Which of 12 crystals with the wurtzite structure has a formation energy of -0.19 eV/atom, within 0.03 eV/atom? The formation energy is calculated with LAK in VASP 6.6.1, one candidate at a time. Earlier calculations give the mean nearest-neighbour distance of each candidate:

```
candidate,mean nearest-neighbour distance (Å)
BP,1.9665
AlP,2.3785
GaAs,2.4943
BAs,2.0858
InAs,2.6905
InN,2.1857
GaN,1.9696
BN,1.5677
SiSn,2.6381
InSb,2.9002
InP,2.5880
GeSn,2.7067
```

In earlier results for crystals with the wurtzite structure, mean nearest-neighbour distance and formation energy mostly rise together, a larger mean nearest-neighbour distance coming with a higher formation energy. The next candidate is chosen accordingly.

1. The first result, for BP, is -0.48 eV/atom.
2. Too low. Moving to a larger mean nearest-neighbour distance, the next candidate is InN (2.1857 Å), which yields -0.20 eV/atom.

This crystal is the one looked for, found after two runs.